Question: which biaxial strain in the (001) plane gives Mo4Te3Se2S3 (Pm) an effective hole mass of 1.00 mₑ, within 0.02 mₑ? It is answered by runs with PBE+D3(BJ) in VASP. At settings other than 0, +1, +2 and +3 %, no runs are possible.

A first calculation at 0 % yields 1.40 mₑ. Result of the first run: too high, at an extreme setting. That leaves the settings on one side only. Next: +1 %, which gives 1.15 mₑ. The straight line through the last two points meets the target near +1.6 %. Next, then, is +2 %, with 1.01 mₑ. Since this lies within the tolerance of the target value, no further runs are needed.

The table below collects every run from the steps above, in the order they were carried out.

| strain (%) | hole mass (mₑ) |
|---|---|
| 0 | 1.40 |
| 1 | 1.15 |
| 2 | 1.01 |